Search over pressure for a target lattice parameter a of BaZrAl2O6 (R32)

We look for the pressure that brings the lattice parameter a of BaZrAl2O6 (R32) to 5.3399 Å, to within 0.0050 Å, with SevenNet-l3i5 calculations run in SevenNet. Only 0, 3, 6 and 12 GPa are available as settings for the runs.

Starting point: 0 GPa, giving 5.3947 Å. So far the result is too high, and pressure usually shortens the lattice parameters. The search therefore moves to 3 GPa and obtains 5.3657 Å. From a straight line through the last two points, the target lies at about 5.7 GPa. At 6 GPa, the nearest available setting, the run gives 5.3389 Å. The result is close enough to 5.3399 Å, and the search ends here.